The lattice parameter b of Nb2MoO8 (Cmm2) depends on the pressure. We look for the pressure at which it equals 20.8020 Å, within 0.0100 Å. All runs use PET-OMat-S in UPET. Runs are possible only at the settings 0, 2.5, 5 and 7.5 GPa.

Step 1: run at 0 GPa. The value is 20.8742 Å.

Physics helps here: pressure usually shortens the lattice parameters. The current value is too high. So we move to 2.5 GPa. Its result is 20.7996 Å. This lies within the tolerance, so we are done.